Task: among 9 crystals that contain phosphorus, find one with a band gap of 0.181 eV, within 0.030 eV. The band gap is calculated one candidate at a time with PBE in FLEUR MaX-R8.1.

Already at hand is the mean atomic mass of every candidate:

```
candidate	structure	mean atomic mass (u)
BaMg2P2	P-3m1	50
Ga2AsP	R3m	61
Al3Ga3Sb3As2P	P31m	70
Al2SbP	R3m	52
Al3GaSb2P2	P-4m2	57
AlTlAsP	P3m1	84
HfCo3P2	P6/mmm	70
Ga3InBi3P	R3m	123
Ga3SbP2	P3m1	65
```

Earlier results for crystals that contain phosphorus show that a higher mean atomic mass mostly goes with a smaller band gap. This guides the choice. A first run on Al3GaSb2P2 returns a band gap of 0.795 eV. To bring the value down, the next candidate has a higher mean atomic mass: AlTlAsP (84 u). It returns 0.000 eV. The last result is below the target, so the search moves to a lower mean atomic mass. Al3Ga3Sb3As2P, with 70 u, gives 0.176 eV. That matches 0.181 eV within the tolerance, so this is the crystal.